## Selecting from crystals that contain sulfur by density

Among 11 crystals that contain sulfur, we look for a density of 4.87 g/cm³, within 0.07 g/cm³. The density of each candidate is calculated in turn, with PBEsol in SIESTA. We do know one thing in advance: the mean atomic mass of each candidate, listed below.

```
candidate,mean atomic mass (u)
ScS (NiAs type),38.5
Mg5HgTeSe4S (Cm),66.5
Cr2CuS4 (spinel),42.3
VS2 (rutile),38.4
MgCdHg2S4 (Pmm2),83.3
Ti2GeSnS6 (P4/mmm),47.9
SnPb4S5 (C2/m),110.8
BaNiS2 (P4/nmm),65.0
LiFeS2 (P-3m1),31.7
ZrS2 (P2_1/c),51.8
CdS (wurtzite),72.2
```

Earlier results for crystals that contain sulfur suggest a trend: a higher mean atomic mass usually comes with a higher density. The choice of candidates follows this trend. For Ti2GeSnS6, our first candidate, the calculation gives 3.89 g/cm³. That is too low, so we turn to a crystal with a higher mean atomic mass: CdS, with 72.2 u. It gives 4.82 g/cm³. That is within the tolerance, so this crystal is the one we wanted.